Here we search 11 crystals of three elements for an effective hole mass of 0.26 mₑ, allowing 0.03 mₑ either way. Every calculation is a GLLB-SC run in GPAW 26.7.0, made for one candidate before moving on. The crystal structures had been relaxed beforehand with r2SCAN+D3(BJ). The table below gives the band gap of each candidate, taken from earlier calculations.

```
candidate        band gap (eV)
WSeS (P-6m2)               1.1
GaInSe2 (P-6m2)            1.3
BiSbTe3 (C2/m)             0.6
BiSbS3 (Cm)                1.8
GaIn3Se4 (P3m1)            1.0
Hf2TiS6 (C2/m)             1.2
Hg2ICl (I4mm)              2.7
BiSb3Se6 (Cm)              0.5
Hf3Se2S4 (P-1)             1.7
MoTeSe (C2/m)              1.3
HfSeS (P2/m)               1.3
```

Previous results for crystals of three elements suggest that a larger band gap generally accompanies a larger effective hole mass. The choice of candidate is guided by this.

1. Starting with BiSbTe3, the calculation gives 0.14 mₑ.
2. To bring the value up, we move to GaIn3Se4, whose band gap of 1.0 eV is larger. Its result is 0.24 mₑ.

This is the crystal that meets the target of 0.26 mₑ, and we stop after two runs.